Here, 10 crystals of four elements are candidates, and the task is to find one whose density of states near the Fermi level is 0.546 states/eV per atom, within 0.010 states/eV per atom. Density of states near the Fermi level is calculated for each in turn with N12 in VASP 6.6.1. The table lists the mean atomic mass of each candidate, which is already known.

```
candidate    structure  mean atomic mass (u)
MgAl2AgAu2       P-3m1                  96.7
ZrWMoN3           Imm2                  68.8
Ca2LiRuO6         I4/m                  28.4
Zn2Pb2As3P          C2                 100.1
Cu2HgSbS4        I-42m                  72.2
Ba2LiRuO6        Fm-3m                  47.9
Sc3Al3Ga2Ru      P-62m                  50.7
Ti2NbSiC4         P3m1                  33.1
CdCu2PbTe4       I-42m                 119.6
Sc3Al3Ga2Pt      P-62m                  61.1
```

Guiding the choice here is a trend from earlier results for crystals of four elements, in which a higher mean atomic mass mostly comes with a lower density of states near the Fermi level.

For the first candidate, Ba2LiRuO6, the result is 0.587 states/eV per atom. Too high. Next comes Sc3Al3Ga2Ru, whose mean atomic mass is higher at 50.7 u, and it gives 0.550 states/eV per atom. That value lies within the tolerance, and the search among crystals ends here after two runs.